This part of the work searches over biaxial strain in the (11-20) plane for AlGa2As2P (P3m1) until its strain normal to the plane matches −0.483 % to within 0.100 %, using MACE-MPA-0 calculations in MACE 0.3.16. For now, the set of settings we can run is limited to -1.5, -0.75, +0.75 and +1.5 %.

First up is the run at +1.5 %, which gives −0.975 %. So far the result is too low. Since a crystal that is stretched in a plane usually gets thinner across it, we moved to +0.75 % next, and that gave −0.500 %. With that inside the tolerance, we can stop. The search used two runs altogether.